Searching crystals that contain tantalum for a target density of states near the Fermi level

Which of these 11 crystals that contain tantalum has a density of states near the Fermi level of 0.318 states/eV per atom, within 0.040 states/eV per atom? We find out by running r2SCAN in the unnamed plane-wave code on one candidate at a time. Earlier calculations tell us the mean nearest-neighbour distance of all the candidates. Let us write them down.

```
candidate          mean nearest-neighbour distance (Å)
ZrTaC2 (C2/m)                                    2.264
TaNbVN3 (P-6)                                    2.058
TaAl6Cu (P4/mmm)                                 2.746
Ta2VC3 (Immm)                                    2.168
TiTaNb2 (P4mm)                                   2.836
TaWAs2 (Pmm2)                                    2.577
TiTaCN (P4/mmm)                                  2.178
Ta4NbMo (C2/m)                                   2.783
TaCuRu2 (Heusler)                                2.640
TiTaAlC (P6_3mc)                                 2.311
TaNbMo4 (Cmmm)                                   2.746
```

For crystals that contain tantalum, earlier results tell us something useful: when the mean nearest-neighbour distance is larger, the density of states near the Fermi level is mostly higher too. So we let the mean nearest-neighbour distance steer the search. We try ZrTaC2 first and find 0.259 states/eV per atom. Too low. We move to a larger mean nearest-neighbour distance and take TiTaAlC, whose mean nearest-neighbour distance is 2.311 Å. It gives 0.325 states/eV per atom. That is the one we want, so we stop the search after two runs.